### Selecting among crystals that contain bismuth by their mean nearest-neighbour distances

Using SIESTA at the vdW-DF-C09 level, I search 10 crystals that contain bismuth for a mean nearest-neighbour distance of 2.0907 Å, with a tolerance of 0.0400 Å, calculating one candidate at a time. Below, the candidates are listed with their mean atomic mass, which is already known.

```
candidate   structure  mean atomic mass (u)
BiSb              R3m                   165
FeMoBiP            Pm                    98
ScFeBi2O6         R-3                    61
Sc2BiSbS4          C2                    69
Cs2AgBiCl6      Fm-3m                    80
Bi4Se5S            Pm                   126
NiPdBi2         P-3m1                   146
YBi2SbS6           Cm                    82
AlBiO3            R3c                    57
TlBiSe2          R-3m                   143
```

Earlier results for crystals that contain bismuth show that those with a higher mean atomic mass mostly have a larger mean nearest-neighbour distance. I use this trend to guide the choice of the next candidate.

1. The first candidate is YBi2SbS6, for which I obtain 2.7045 Å.
2. Since the value is too high, the next candidate should have a lower mean atomic mass. I take ScFeBi2O6 (61 u), which yields 2.1067 Å.

I therefore take this crystal as the one I was looking for, since its result meets the target within the tolerance. In total I made two runs.